Among 10 crystals that contain silicon, which reaches a density of 4.49 g/cm³ to within 0.30 g/cm³? CP2K calculations with PBEsol, one candidate at a time, will tell. For all candidates, the mean atomic mass is known in advance:

| candidate | structure | mean atomic mass (u) |
|---|---|---|
| Ti3Pt3SiGe2 | I-4m2 | 100.2 |
| Pt3IrSi4 | Cm | 111.2 |
| Pd5SiPb | R3m | 109.6 |
| Si4SnC5 | P3m1 | 29.1 |
| CaSi2 | fluorite | 32.1 |
| YPd2Si2 | I4/mmm | 71.6 |
| Ti3W3SiGe2 | P-62m | 96.5 |
| SiGe3O8 | C2/m | 31.2 |
| BaSi2 | P4_332 | 64.5 |
| ZrSiO4 | F222 | 30.6 |

In earlier results for crystals that contain silicon, mean atomic masses and densities mostly rise together: a higher mean atomic mass, a higher density. The selection follows this trend. YPd2Si2 comes first and gives 7.10 g/cm³. Since that is too high, CaSi2, with a lower mean atomic mass of 32.1 u, is next. Result: 2.28 g/cm³. Below the target. Next is BaSi2, whose mean atomic mass is higher at 64.5 u, with a result of 4.29 g/cm³. The crystal fits the target 4.49 g/cm³. The search is finished.